The question is which of 11 crystals of four elements has a Young's modulus of 457 GPa, to within 8 GPa. Candidates are calculated one after the other with PET-OMat-S in UPET.

Earlier calculations give the volume per atom of each candidate. The values are listed below.

\begin{tabular}{lr}
\hline
candidate & volume per atom (Å³) \\
\hline
Na2AlGaTe4 (Pc) & 35.1 \\
TaWMoN3 (R3) & 10.5 \\
LaAl2BiO6 (P4/mmm) & 11.0 \\
Mg2SiGeN4 (Pc) & 11.5 \\
Hf4Cr2CN (P-3m1) & 15.6 \\
CeYCo4Si4 (C2/m) & 14.9 \\
Zn2Cr3AlS8 (R-3m) & 18.1 \\
VGaPb2O6 (P4/mmm) & 12.2 \\
MnFeNi9Pd (Amm2) & 11.4 \\
Fe2NiCu4Pt (Amm2) & 12.4 \\
Zr2Ti2CuAg (P4mm) & 18.4 \\
\hline
\end{tabular}

For crystals of four elements, the Young's modulus has mostly decreased as the volume per atom increased in earlier results. The choice of the next candidate follows this pattern. The calculation begins with CeYCo4Si4 and yields 219 GPa. The result is below the target. Moving to a smaller volume per atom leads to TaWMoN3, whose volume per atom is 10.5 Å³. The calculation gives 454 GPa. This is the crystal that was looked for. No further candidate needs to be examined.